The biaxial strain in the (001) plane is to be found at which TiGeSnC (Pmm2) has an in-plane stress of 0.83 GPa, within 0.09 GPa. Calculations are done with PBE in VASP 6.6.1. Only the settings -1, -0.5, +0.5 and +1 % can be used for runs.

A first run at −0.5 % gives −0.45 GPa.

The value so far is too low. Since more stretching needs more tensile stress, +1 % was run next. It gave 0.85 GPa.

With this, the target of 0.83 GPa is matched within the tolerance. The search ends here.

For exactly 0.83 GPa, interpolation gives about +0.977 %.